The task: find the pressure at which Ni4SiGe (P-6m2) has a volume per atom of 10.684 Å³, to within 0.020 Å³. Each run is a PBEsol calculation in VASP 6.6.1. Only the settings 0, 2.5, 5 and 7.5 GPa are available for runs.

Start with 0 GPa: the result is 11.034 Å³. The current value is too high. Since pressure lowers the volume per atom, we choose 5 GPa, and the result is 10.790 Å³. A straight line through the last two runs reaches the target at about 7.2 GPa. The nearest available setting is 7.5 GPa, which gives 10.678 Å³. This meets the target within the tolerance, and the search ends.